The task is to pick, from 11 crystals that contain silicon, a crystal with a Young's modulus of 499.0 GPa within 10.0 GPa. We calculate the Young's modulus with PBEsol in Quantum ESPRESSO, one candidate at a time. The following table gives the volume per atom of the candidates, as found in earlier calculations.

```
candidate           volume per atom (Å³)
Co3PtSi4 (R3)                      11.43
Hf3SiO8 (Immm)                     11.14
YRu2Si2 (I4/mmm)                   16.24
Ba3Al3SiGe2H3 (R3)                 20.60
SiGe (wurtzite)                    21.19
Si3GeO8 (R-3)                       7.64
Al3Ru4Si (Im-3m)                   12.86
CaAlSiH (P3m1)                     16.72
Si2GeSnO8 (Cmmm)                    9.28
TcSi (P2_13)                       13.21
SrAg2Si2 (I4/mmm)                  19.54
```

Earlier results help here. Among crystals that contain silicon, those whose volume per atom is larger mostly have a Young's modulus that is lower, and this guides the choice.

1. Starting with YRu2Si2, we obtain 214.1 GPa.
2. This is too low, so we turn to a crystal with a smaller volume per atom: Si3GeO8, with 7.64 Å³. It gives 496.0 GPa.

The result agrees with 499.0 GPa within the tolerance, so this is the crystal that was sought.